# Looking through crystals that contain zirconium for a target mean nearest-neighbour distance

Here is how I searched the 10 crystals that contain zirconium for one with a mean nearest-neighbour distance of 2.2537 Å, to within 0.0300 Å. Each mean nearest-neighbour distance was calculated separately with SCAN in VASP 6.6.1.

The table below lists the mean atomic mass of each candidate, which was already known.

\begin{tabular}{lr}
\hline
candidate & mean atomic mass (u) \\
\hline
ZrHfSe4 (Cmmm) & 97.6 \\
Zr6TiTe2 (P-62m) & 94.5 \\
BaZrAl2O6 (R32) & 37.9 \\
ZrRu (CsCl type) & 96.1 \\
Sr2ZrPbO6 (Fm-3m) & 57.0 \\
ZrCdS3 (R-3c) & 60.0 \\
ZrTiTa2N4 (Pmm2) & 69.6 \\
ZrSi2N4 (spinel) & 29.1 \\
Ba2ZrO4 (I4/mmm) & 61.4 \\
ZrNiRuSi2 (I-4m2) & 61.4 \\
\hline
\end{tabular}

The choice was guided by earlier results for crystals that contain zirconium, where those with a higher mean atomic mass mostly also have a larger mean nearest-neighbour distance.

To begin with I took BaZrAl2O6, which gave 1.9922 Å.

That is too low, so next I took a crystal with a higher mean atomic mass: Sr2ZrPbO6, whose mean atomic mass is 57.0 u. It gave 2.2462 Å.

That makes this crystal the one being looked for, and the search stops here.